Among 15 crystals of space group C2 that contain nitrogen, the aim is a density of 4.87 g/cm³ (tolerance 0.20 g/cm³). Candidates are calculated one by one using PBE in Quantum ESPRESSO 7.5.

The following table gives the known mean atomic mass of every candidate.

```
candidate     mean atomic mass (u)
Hf2CN                         95.7
In2AgAuI2N2                  102.0
Au4Br2N3Cl                   102.5
Au4Br3N3                     107.0
AlGaN2O8                      21.1
ScAlN2O8                      19.0
Y2Sc2AlInN6                   41.1
Au4N3Cl3                      93.6
In4Ag3AuI4N4                  96.5
LiScN2O7                      17.4
AlFeN2O8                      19.9
AlInN2O8                      24.8
YSc2Al2GaN6                   32.2
Au4BrN3Cl2                    98.1
ScInN2                        46.9
```

Among crystals of space group C2 that contain nitrogen, previous calculations indicate that those with a higher mean atomic mass tend to have a higher density. The search uses this trend. The first candidate is In2AgAuI2N2, with a density of 6.75 g/cm³. Since the value lies above the target, we choose Au4N3Cl3, a crystal with a lower mean atomic mass (93.6 u). It returns 7.96 g/cm³. The rule of thumb fails for Au4N3Cl3, whose result moved away from the target. The mean atomic mass alone does not decide the outcome. To lower the result, the search moves to a lower mean atomic mass with ScInN2 (46.9 u), which gives 6.34 g/cm³. The value is too high. Next comes AlInN2O8, with a lower mean atomic mass of 24.8 u, giving 3.53 g/cm³. The last two results, joined by a straight line, point to a mean atomic mass of roughly 35.3 u. YSc2Al2GaN6, with 32.2 u, is nearest among those left and returns 4.89 g/cm³. With the target of 4.87 g/cm³ met, this crystal is the one sought, found after five runs.